# Which of the crystals that contain ruthenium has the wanted maximum zone-centre phonon frequency without LO shift?

Our goal is a maximum zone-centre phonon frequency without LO shift of 391.9 cm⁻¹, within 10.0 cm⁻¹, among 11 crystals that contain ruthenium. We compute the maximum zone-centre phonon frequency without LO shift of one candidate after another with PET-MAD-S 1.6 in UPET 0.3.1.

We already know the volume per atom of each candidate from previous calculations. The values are as follows.

```
candidate    structure  volume per atom (Å³)
RuN        zinc blende                11.623
Al6Cu2Ru         P-3m1                16.234
LaCd2Ru2B       P4/mmm                18.186
TiAgRu2         P4/mmm                15.037
Ga4Ru3            C2/m                16.267
Zr2NbRuN4         Cmmm                11.190
RuWP2           Pmn2_1                13.954
TaRuP2            Pmm2                14.585
HfTiRu2O8         P2/m                11.051
Nb4Ru2CN         P-3m1                13.750
Zn2PdRu           Pmm2                13.883
```

Among crystals that contain ruthenium, a larger volume per atom mostly goes with a lower maximum zone-centre phonon frequency without LO shift, according to earlier results. This guides our next pick.

For Ga4Ru3, our first candidate, the maximum zone-centre phonon frequency without LO shift is 260.0 cm⁻¹.

The result falls short, so we pick TaRuP2, whose volume per atom is smaller at 14.585 Å³. We obtain 382.4 cm⁻¹.

With this crystal the search is complete after two runs, since it is the one we are looking for.